We search among 12 crystals of space group Fd-3m for one with a transverse speed of sound of 2.85 km/s within 0.04 km/s, computing one candidate after the other with PBEsol in the unnamed code. For each candidate, the table gives the volume per atom known from earlier calculations.

| candidate | volume per atom (Å³) |
|---|---|
| Lu2Mn2O7 | 10.56 |
| Mn2Sb2O7 | 11.18 |
| Lu2Zr2O7 | 12.59 |
| Y2Mn2O7 | 10.86 |
| Ti2Sb2O7 | 11.90 |
| TiO2 | 24.11 |
| Co3O4 | 9.06 |
| NbCrN2 | 9.49 |
| Sr2NF | 18.43 |
| La2Mn2O7 | 12.04 |
| Sn2Sb2O7 | 13.22 |
| LiZn | 13.90 |

Earlier results on crystals of space group Fd-3m guide the search. In that group, crystals whose volume per atom is larger mostly have a lower transverse speed of sound.

The first candidate is Lu2Mn2O7, and its transverse speed of sound comes out as 3.80 km/s. That is too high, so we take a crystal with a larger volume per atom: Sr2NF, with 18.43 Å³. It gives 2.85 km/s. This meets the target 2.85 km/s, so this crystal is the one we look for. The search ends after two runs.